We want to find, among 11 crystals of space group P-4m2, a crystal with a density of 3.484 g/cm³, allowing 0.100 g/cm³ either way. The density is calculated for one candidate after another with TM in VASP 6.6.1. Here is the mean atomic mass of each candidate, known before the search begins.

```
candidate    mean atomic mass (u)
HgPbSe2                     141.4
Ga3CuAs2Se2                  72.6
ZnPbTe2                     131.9
Zn3CdO4                      46.6
HgCdSe2                     117.7
Ga2BiSb                     117.5
Si2GeC                       35.2
B2AsP                        31.9
MgCdS2                       50.2
In2Au2SnSb                  144.0
B2SbP                        43.6
```

Among crystals of space group P-4m2, earlier results show that the density is mostly higher when the mean atomic mass is higher. This guides our choice of candidate.

To begin, we take HgPbSe2, which gives 6.935 g/cm³.

Too high. The next candidate should have a lower mean atomic mass, so we take MgCdS2, at 50.2 u, and get 3.519 g/cm³.

This is within the tolerance of the target, so this crystal is the one we were looking for.